Calculations with PET-MAD-S 1.6+D3(BJ), performed in UPET, were used to establish at which share of Sn replaced by Pt the volume per atom of SnS2 (CdI2 type) came to 19.8 Å³ within a tolerance of 0.2 Å³. Only the settings 0, 25, 50, 75 and 100 % were accessible to the calculations.

The search began at 0 %, where the result was 22.9 Å³.

Because the opening run sat at an extreme of the range and its result exceeded the target, the search continued from the one side left open. Setting 50 % was tried next and yielded 20.7 Å³.

From a linear estimate based on the last two runs, the target was expected at about 70 %. The next run, at 75 %, gave 19.7 Å³.

The value was within the tolerance, so the search concluded after three runs.